Here is our question. Which of 11 crystals that contain hydrogen has a band gap of 3.53 eV, within 0.10 eV? We calculate the band gap for one candidate at a time, using PBEsol in SIESTA 5.4.2. Keep in mind how the structures were prepared. They were relaxed earlier with r2SCAN.

The mean atomic mass does not need to be calculated. The table below gives it for every candidate.

| candidate | structure | mean atomic mass (u) |
|---|---|---|
| FeHSeO | Pm | 38.0 |
| SrAlSnH | P3m1 | 58.6 |
| MgH2 | rutile | 8.8 |
| NaSb3H2O9 | P-1 | 35.6 |
| K3SiH7 | P4/mbm | 13.9 |
| NaAs3H2O9 | P-1 | 26.3 |
| NaP3H2O9 | P-1 | 17.5 |
| Ca3H2I4 | I4/mmm | 70.0 |
| Cs2PtH3F3 | Fmm2 | 57.9 |
| BaSrHN | Cm | 60.0 |
| Ba2Fe2H2Se2O | I4/mmm | 62.5 |

Here is a useful pattern from earlier results. Among crystals that contain hydrogen, the band gap is mostly smaller when the mean atomic mass is higher. This guides the search. The search starts at BaSrHN. There the band gap is 1.85 eV. This result is too low. So we pick a crystal with a lower mean atomic mass. We choose NaSb3H2O9, whose mean atomic mass is 35.6 u. It gives 1.81 eV. This step did not help. The result for NaSb3H2O9 went the wrong way. The mean atomic mass is only a rough guide. So we keep searching. A value below the target calls for a crystal with a lower mean atomic mass. The choice falls on K3SiH7 (13.9 u), which yields 2.91 eV. The result is below what we want. We turn to MgH2, which has a lower mean atomic mass of 8.8 u. Its calculation gives 3.52 eV. This crystal is the one we wanted. The search ends after four runs.